Which of 15 crystals that contain gallium has a mean nearest-neighbour distance of 2.52 Å within 0.04 Å? Mean nearest-neighbour distance is calculated one candidate at a time with SevenNet-l3i5 in SevenNet. Known mean atomic mass of each candidate:

\begin{tabular}{lr}
\hline
candidate & mean atomic mass (u) \\
\hline
LiGaAg2 (Heusler) & 73.10 \\
Zn3Ga2Pt3 (Pmm2) & 115.10 \\
Mg2AlGa3O8 (R-3m) & 29.48 \\
Ga4InAs5 (Imm2) & 76.83 \\
AlGaN2O8 (C2) & 21.06 \\
AlGaIn2O6 (R3) & 42.23 \\
CsGaTeSe (Pmm2) & 102.30 \\
GaS (Pnnm) & 50.89 \\
AlGa5P6 (P3m1) & 46.79 \\
Ga4InSb5 (Cm) & 100.25 \\
GaAlSb2 (R3m) & 85.06 \\
Ga4In2As3P3 (Cm) & 68.85 \\
Y2VGaO7 (Cm) & 37.32 \\
Al2GaIn5As2P6 (Cm) & 64.59 \\
ScGa2InO6 (Cm) & 39.52 \\
\hline
\end{tabular}

The search is guided by earlier results for crystals that contain gallium: where the mean atomic mass is higher, the mean nearest-neighbour distance is mostly larger as well. Starting with ScGa2InO6: mean nearest-neighbour distance 1.95 Å. Since the target is undershot, the next candidate is Ga4InAs5, whose mean atomic mass is higher at 76.83 u, and it returns 2.51 Å. Match found after two runs: this crystal meets 2.52 Å within tolerance.